## Searching crystals that contain zinc for a wanted minimum direct gap

I want to find which of 12 crystals that contain zinc has a minimum direct gap of 2.0 eV, within 0.1 eV. I calculate the minimum direct gap for one candidate at a time with AM05 in VASP. I used structures relaxed beforehand with PBEsol. Candidates with their mean atomic mass, known in advance:

| candidate | structure | mean atomic mass (u) |
|---|---|---|
| ZnSiO3 | Ibam | 28 |
| ZnCd3S4 | Cm | 66 |
| Zn2GeSnO6 | R3 | 42 |
| Zn4PbTe5 | R3m | 111 |
| ZnCdSeS | P3m1 | 72 |
| Cu2ZnSnS4 | I-4 | 55 |
| ScZnInO4 | R3m | 41 |
| MgZnSi2N4 | Pc | 25 |
| Zn5Te3S2 | R3m | 77 |
| MgZnGeO4 | Imma | 32 |
| Zn4PbSe5 | R3m | 86 |
| Zn4PbS5 | R3m | 63 |

From what I have seen before for crystals that contain zinc, the minimum direct gap tends to fall as the mean atomic mass rises. I pick candidates on that basis.

Starting with ZnCdSeS, I get a minimum direct gap of 1.2 eV. That falls short, so I went to a lower mean atomic mass with Cu2ZnSnS4 (55 u): 0.2 eV. The rule of thumb fails for Cu2ZnSnS4: the result moved away from the target. There is more to it than the mean atomic mass. To bring the value up I chose MgZnSi2N4, whose mean atomic mass of 25 u is lower. Its result is 4.1 eV. Linear estimate: mean atomic mass about 41 u. Nearest remaining: ScZnInO4, 41 u. Result: 1.9 eV. This is within tolerance, so the search ends here after four runs.